Goal: find the pressure that brings the band gap of Ag3SbS3 (R3c) to 0.949 eV within 0.010 eV, using PBE calculations in the unnamed code. I can run the calculation at 0, 0.5, 1, 1.5 and 2 GPa and at no other setting.

The first run, at 2 GPa, gives 0.643 eV.

I began at one end of the available settings. The value was too low, so the only settings left to try were on one side, and I continued with 1.5 GPa. It gave 0.707 eV.

A straight line through the last two runs reaches the target at about -0.39 GPa. The nearest available setting is 0 GPa, which gives 0.942 eV.

That is within tolerance, so I stopped there.

Below is a summary of each run mentioned so far, kept in the order they were made.

| pressure (GPa) | band gap (eV) |
|---|---|
| 2 | 0.643 |
| 1.5 | 0.707 |
| 0 | 0.942 |